**A search over the strain along [110] under uniaxial stress for a target uniaxial stress of Mg2Al5 (I4/mmm)**

I ask at which strain along [110] under uniaxial stress the uniaxial stress of Mg2Al5 (I4/mmm) reaches -1.21 GPa, within 0.10 GPa, and answer this with MEAM calculations in LAMMPS 22 Jul 2025. I could only run calculations at -2.4, -1.2, +1.2 and +2.4 %, so the answer is restricted to these settings.

At +2.4 %, the first calculation yields 1.23 GPa. At this point my result was too high. It is known that more stretching needs more tensile stress, so the next setting I chose was -1.2 %, and it yielded -0.64 GPa. Following a straight line through the last two runs, the target should lie near -2.3 %. The nearest available setting, -2.4 %, gives -1.28 GPa. This is close enough to -1.21 GPa to meet the tolerance, and I stopped there.

All calculations described above appear in the following table, in the order they were made.

| strain (%) | uniaxial stress (GPa) |
|---|---|
| 2.4 | 1.23 |
| -1.2 | -0.64 |
| -2.4 | -1.28 |